We look for the pressure that brings the entropy at 298 K of SrO (rock salt) to 25.62 J/(K·mol of atoms), within 0.20 J/(K·mol of atoms), calculating each setting with PET-OMAD-S in UPET 0.3.1. We can only run the calculations at 0, 3, 6, 9 and 12 GPa.

The first run, at 0 GPa, gives 28.32 J/(K·mol of atoms). The value from the first run, made at the extreme setting, is too high. With only one direction left, we take 3 GPa next. The result is 27.15 J/(K·mol of atoms). Following a straight line through the two latest results, the target should lie near 6.9 GPa. The run at 6 GPa, the nearest setting, gives 26.38 J/(K·mol of atoms). From the last two runs, a linear estimate points to 9.0 GPa. Rounding to the nearest available setting, we run at 9 GPa and obtain 25.73 J/(K·mol of atoms). This is within the tolerance, so the search ends here.